**Searching crystals of space group P3m1 for a chosen effective hole mass**

Here is our question. Which of 13 crystals of space group P3m1 has an effective hole mass of 0.67 mₑ, within 0.02 mₑ? We calculate the effective hole mass for one candidate at a time, using PW91 in SIESTA. The next table shows one known value per candidate. It is the band gap, taken from earlier calculations.

```
candidate,band gap (eV)
AlGa2N3,2.22
Si2SnC3,0.72
ScGaP2,1.04
Al6SbAs2P3,0.45
ScGaN2,2.25
Zn6SeS5,1.74
ScGaSb2,0.39
ScGaAs2,0.74
Mg3CdO4,1.20
Mg3TeSeS,1.48
CdZnS2,1.43
Al2InAsP2,1.50
GaAl3N4,3.23
```

We can use earlier results for crystals of space group P3m1. In these, a larger band gap usually comes with a larger effective hole mass. So the band gap helps us choose.

1. First we calculate Mg3TeSeS. The result is 0.48 mₑ.
2. This falls short of the target. Next we look for a larger band gap. We take AlGa2N3, whose band gap is 2.22 eV. It yields 0.46 mₑ.
3. This step did not help. The result for AlGa2N3 went the wrong way. The band gap is only a rough guide. So we keep searching. To bring the value up I chose GaAl3N4, whose band gap of 3.23 eV is larger. Its result is 0.70 mₑ.
4. This result is too high. So we pick a crystal with a smaller band gap. We choose ScGaN2, whose band gap is 2.25 eV. It gives 0.66 mₑ.

That is a match. The crystal meets the target of 0.67 mₑ, and the search ends after four runs.